Locating the thickness of a film with (11-20) faces at which MgZnO2 (R3m) reached the desired electron affinity

For MgZnO2 (R3m), the aim was to find the thickness of a film with (11-20) faces at which the electron affinity came to 3.283 eV, to within 0.008 eV. This was done by calculations with r2SCAN, using VASP 6.6.1. Calculations could be performed at 4.9, 6.5, 8.1 and 9.7 Å, and at these settings alone.

The search began at 6.5 Å, where the value came out at 3.206 eV. The value was too low. Since one run alone did not indicate the direction, a second one followed at 8.1 Å, giving 3.243 eV.

Moving further in the same direction, to 9.7 Å, gave 3.284 eV, since the last step had not gone far enough. It fell within the tolerance, so the search stopped at this point.